Screening crystals of space group Cm that contain nitrogen by their maximum zone-centre phonon frequency without LO shift

This search asks which of 11 crystals of space group Cm that contain nitrogen reaches a maximum zone-centre phonon frequency without LO shift of 496.6 cm⁻¹, within 20.0 cm⁻¹. We use PET-OMAD-S in UPET 0.3.1 and calculate one candidate at a time.

Earlier calculations already give the mean nearest-neighbour distance of each candidate, as listed in the following table.

| candidate | mean nearest-neighbour distance (Å) |
|---|---|
| YScIn2N4 | 2.28 |
| ScAl2In3N6 | 1.99 |
| Sc2Al3Ga2N7 | 2.03 |
| Al2In6AsN7 | 2.08 |
| Al2B3SbN4 | 1.67 |
| YSc3InN5 | 2.24 |
| ScAl2InN4 | 1.95 |
| YGaN2 | 2.04 |
| TaNb3As2N2 | 2.32 |
| AlGa3B2N6 | 1.70 |
| AlGaInN3 | 1.94 |

To choose among the candidates, we relied on a trend seen in earlier results for crystals of space group Cm that contain nitrogen: a larger mean nearest-neighbour distance mostly goes with a lower maximum zone-centre phonon frequency without LO shift. We begin the search with AlGa3B2N6 and obtain a maximum zone-centre phonon frequency without LO shift of 952.9 cm⁻¹. That is too high. The next candidate should have a larger mean nearest-neighbour distance, so we choose YSc3InN5, with 2.24 Å, and obtain 613.9 cm⁻¹. The result is above the target. Following the rule of thumb, we turn to a larger mean nearest-neighbour distance and try TaNb3As2N2 (2.32 Å), which gives 507.7 cm⁻¹. This crystal fulfils the target of 496.6 cm⁻¹. It is the one we were looking for, found after three runs.